The minimum optical phonon frequency of Ti (hcp) depends on the strain along [0001] under uniaxial stress. Using EAM in LAMMPS, we search for the setting that brings it to 140.74 cm⁻¹, within 0.50 cm⁻¹. Only the settings 0, +0.75, +1.5 and +2.25 % can be used in the calculations.

A first calculation is made at 0 %. The result is 148.02 cm⁻¹. An initial value above the target, obtained at the limit of the range, left settings on only one side to try. Next was +0.75 %: 144.40 cm⁻¹. A linear estimate from the last two runs places the target near +1.51 %. We therefore run at +1.5 %, the closest setting available, and obtain 140.88 cm⁻¹. The result falls within the tolerance, and the search stops after three runs.

The table below lists all runs described above, in the order in which they were carried out.

```
strain (%)  min. optical phonon at Γ (cm⁻¹)
0                                    148.02
0.75                                 144.40
1.5                                  140.88
```